Our task is to find, among 13 crystals that contain titanium, a crystal whose mean nearest-neighbour distance equals 2.0686 Å within 0.0200 Å. Calculations with SevenNet-l3i5 in SevenNet are carried out for one candidate at a time.

For all candidates, the mean atomic mass is known in advance. The values are as follows.

```
candidate           mean atomic mass (u)
SrCaTi2O6 (P4/mmm)                    32
TiTaRu2 (Heusler)                    108
LaTiAgO4 (I4mm)                       51
TiGeO4 (Cmmm)                         31
TiTaAlC (P-3m1)                       67
Ti2NbP2C (P3m1)                       44
TiGa3O6 (R3)                          35
Ti4Cu3O12 (Im-3)                      30
Sr2TiMnO6 (P4/mmm)                    37
TiO2 (Pbca)                           27
Sm2TiAlO6 (P4/mmm)                    47
Ba2HfTiO6 (Fm-3m)                     60
Mg2HfTiO6 (Fm-3m)                     37
```

The choice is guided by a tendency seen in earlier results for crystals that contain titanium: a higher mean atomic mass mostly goes with a larger mean nearest-neighbour distance.

Starting with TiGa3O6, we obtain 1.9615 Å. Since the value is too low, the next candidate should have a higher mean atomic mass. We choose Sm2TiAlO6 (47 u), which gives 2.0431 Å. Assuming a straight-line relation between the last two results, we arrive at a mean atomic mass of about 51 u. Taking LaTiAgO4, at 51 u the nearest remaining, we find 2.0699 Å. The value is within the tolerance of the target, and this crystal is the one sought.